Search of crystals of two elements for a given density

This search looks for a crystal among 12 crystals of two elements whose density comes to 5.7 g/cm³, to within 0.3 g/cm³. Each is calculated in turn with AM05 in Quantum ESPRESSO 7.5. Known mean atomic mass for each candidate:

| candidate | mean atomic mass (u) |
|---|---|
| In2Au (antifluorite) | 142.20 |
| AlRu3 (Pm-3n) | 82.55 |
| AlNi (CsCl type) | 42.84 |
| ZrN (rock salt) | 52.62 |
| SrO (P6_3/mmc) | 51.81 |
| ZnPt3 (Cu3Au type) | 162.66 |
| AlPt (R-3m) | 111.03 |
| Ni3Si (Cu3Au type) | 51.04 |
| RuSi (rock salt) | 64.58 |
| RuSi (NiAs type) | 64.58 |
| GeO2 (I4_1/amd) | 34.88 |
| MgTe (rock salt) | 75.95 |

Earlier results on crystals of two elements show a trend: where mean atomic mass is higher, density is mostly higher. Candidates are chosen with this in mind.

ZrN is run first and gives 7.4 g/cm³.

The result is above target, so GeO2, with a lower mean atomic mass of 34.88 u, is next. It gives 5.5 g/cm³.

This crystal meets the target within tolerance. The search stops here.